The question is which of 13 crystals that contain carbon has a density of 7.413 g/cm³, to within 0.200 g/cm³. The density is calculated for one candidate at a time with Quantum ESPRESSO at the PBEsol level. The table below gives the mean atomic mass of each candidate, which is known in advance.

```
candidate         mean atomic mass (u)
NbCrCN (R3m)                        43
Hf2Nb3C5 (R-3m)                     70
In2Au2C3 (R3m)                      94
YPd2B2C (I4/mmm)                    56
Zr2CN (Fd-3m)                       52
Nb2Si3C5 (R3m)                      33
ZrTi2C3 (Immm)                      37
VWCO (P3m1)                         66
Si6GeCO16 (P-4)                     21
HfNbAlC (P-6m2)                     78
V4AsC2Cl (P-6m2)                    42
Si5Ge2C3 (R3m)                      32
Ta3VCN3 (P3m1)                      81
```

Which candidate to try is decided with reference to crystals that contain carbon, for which earlier work shows that a higher mean atomic mass is mostly accompanied by a higher density. We begin with Si6GeCO16, which gives 2.623 g/cm³. Being too low, the result points towards a higher mean atomic mass. The choice falls on Zr2CN (52 u), which gives 7.051 g/cm³. On a linear estimate from the last two results, the target corresponds to a mean atomic mass of roughly 55 u. The closest remaining candidate is YPd2B2C, at 56 u, which yields 7.473 g/cm³. The target of 7.413 g/cm³ is matched to within the tolerance, and the search among the crystals stops here.